# Selection from crystals of three elements by estimated Vickers hardness

Using r2SCAN+SOC in the unnamed code, we calculate the estimated Vickers hardness of 8 crystals of three elements in sequence until one reaches 13.2 GPa within 0.3 GPa.

Below, each candidate is given with its mean nearest-neighbour distance from prior calculations.

```
candidate	structure	mean nearest-neighbour distance (Å)
Ga7Sb3As4	R3	2.4992
Ga3In2As5	C2	2.4933
In4PN3	P-43m	2.2383
Ga7Sb3P4	R3	2.4262
Al4PN3	P-43m	1.9916
AlIn3N4	Pm	2.0206
Ga3In2Sb5	C2	2.6950
GaIn3N4	Pm	2.0515
```

Prior data on crystals of three elements link a larger mean nearest-neighbour distance with a lower estimated Vickers hardness in most cases. This relation directs the search.

We start with Ga7Sb3As4, which gives 6.2 GPa.

To raise the result, the search moves to a smaller mean nearest-neighbour distance with Al4PN3 (1.9916 Å), which gives 14.5 GPa.

Linear estimation gives a mean nearest-neighbour distance of about 2.0711 Å for the target. Among the candidates left, GaIn3N4 lies nearest at 2.0515 Å, and its result is 9.9 GPa.

From a straight line through the latest two points, the target corresponds to a mean nearest-neighbour distance of about 2.0085 Å. We calculate AlIn3N4 (2.0206 Å), the closest match, and obtain 10.4 GPa.

Outcome of the search: no match. The guiding rule and the data so far call for a mean nearest-neighbour distance between 1.9916 Å and 2.0206 Å. No untried candidate lies in this window. Across four runs, the closest value, 14.5 GPa, was obtained for Al4PN3.